The aim is to find which of 11 crystals of space group R3 has a band gap of 2.54 eV, within 0.20 eV. The band gap is calculated for one candidate at a time with AM05 in Quantum ESPRESSO 7.5. The crystal structures had been relaxed with PBEsol before these calculations.

For every candidate, the mean atomic mass is known beforehand, as shown below.

| candidate | mean atomic mass (u) |
|---|---|
| ScAlGa2O6 | 30.7 |
| AlGa2InO6 | 37.7 |
| Li2NbBiO6 | 41.2 |
| FeRuBi2O6 | 67.1 |
| Co3PdPt3 | 124.1 |
| AlGa3O6 | 33.2 |
| Co3Ni3Pd | 65.6 |
| LiPb2BiO6 | 72.6 |
| Y3AlO6 | 39.0 |
| TiFe2PbO6 | 46.3 |
| Co3RuSi4 | 48.8 |

The choice was guided by earlier results for crystals of space group R3, among which those with a higher mean atomic mass mostly have a smaller band gap.

For the first candidate, FeRuBi2O6, the result is 0.00 eV. Too low, so a crystal with a lower mean atomic mass is tried: AlGa3O6, at 33.2 u, which gives 3.28 eV. A straight line through the last two results suggests a mean atomic mass near 40.8 u. Of those remaining, Li2NbBiO6 (41.2 u) is closest, and it gives 1.58 eV. A linear estimate from the last two results points to a mean atomic mass of about 36.7 u. The closest remaining candidate is AlGa2InO6, with 37.7 u, which gives 2.63 eV. This crystal is therefore the one the search was looking for.